### ScZrNi3Ru3 (P-4m2): control of the lattice parameter c by variation of the pressure

The pressure at which the lattice parameter c of ScZrNi3Ru3 (P-4m2) reaches 7.387 Å, within 0.006 Å, is determined from calculations with PBEsol in VASP. Only the settings 0, 2.5, 5 and 7.5 GPa could be sampled in the runs.

The initial run is performed at 0 GPa and gives 7.403 Å. Because pressure usually shortens the lattice parameters, and the current value is too high, the search was moved to 2.5 GPa. There, 7.374 Å was obtained. No setting was found within the tolerance. The target, 7.387 Å, falls between the values for the neighbouring settings 0 GPa and 2.5 GPa, of which 2.5 GPa comes closest with 7.374 Å. A straight line between them gives the target at approximately 1.4 GPa.